### Identifying a crystal with the required Young's modulus among crystals of space group R3m that contain lead

The aim is to identify which of 8 crystals of space group R3m that contain lead has a Young's modulus of 23.56 GPa, within 2.00 GPa. The Young's modulus is calculated for one candidate at a time, using MACE-MPA-0 in MACE. The following table gives the formation energy of each candidate, taken from previous calculations.

| candidate | formation energy (eV/atom) |
|---|---|
| Zr3Sn2Pb5O15 | -2.172 |
| Li4ZnRh2Pb | -0.302 |
| GeSn2Pb2 | 0.168 |
| In4SiPb | 0.177 |
| CdPbSeS | -0.518 |
| Li4HgRh2Pb | -0.269 |
| Li4CdRh2Pb | -0.272 |
| SiPb3 | 0.387 |

Earlier results for crystals of space group R3m that contain lead show that those with a higher formation energy mostly have a lower Young's modulus. This relation is used to guide the choice of candidates.

For SiPb3, the first crystal considered, the calculation gives 16.57 GPa. As the result is too low, a candidate with a lower formation energy is taken next. For In4SiPb (0.177 eV/atom), the calculation gives 13.64 GPa. The calculation for In4SiPb moves the result away from the target. Since this contradicts the rule of thumb, the formation energy cannot be the only relevant factor. The search proceeds with the remaining candidates. Since the result falls short of the target, the next candidate should have a lower formation energy. Li4HgRh2Pb, at -0.269 eV/atom, is selected and yields 47.19 GPa. Fitting a straight line to the last two points gives a formation energy of roughly 0.045 eV/atom for the target. Among the candidates left, GeSn2Pb2, with 0.168 eV/atom, is closest. Its result is 23.13 GPa. This crystal is therefore the one sought, and the search ends after four runs.